Among 10 crystals that contain aluminium, I look for one with an effective hole mass of 0.12 mₑ, within 0.02 mₑ, calculating one candidate at a time with PBEsol in GPAW 26.7.0. The table below lists the minimum direct gap of each candidate from earlier calculations.

| candidate | structure | minimum direct gap (eV) |
|---|---|---|
| MgAl2Se4 | spinel | 1.770 |
| LiAl2AgTe4 | I-4 | 1.778 |
| AlInS3 | R-3 | 1.691 |
| AlCdNO | Pmc2_1 | 1.455 |
| ZnAl2SnN4 | Pm | 0.796 |
| Al3In3As4P2 | Cm | 0.879 |
| AlIn2As2P | P3m1 | 0.487 |
| AlInHgTe4 | I-4 | 0.988 |
| MgAl2C2 | P-3m1 | 2.916 |
| AlIn5P6 | Cm | 0.895 |

Among crystals that contain aluminium, a larger minimum direct gap mostly goes with a larger effective hole mass, according to earlier results. That guides which candidate I try.

I start with AlInS3, which gives 0.69 mₑ.

Too high, so I move to a smaller minimum direct gap. AlIn2As2P has 0.487 eV and comes out at 0.11 mₑ.

That is within the tolerance, so this is the crystal the search was for.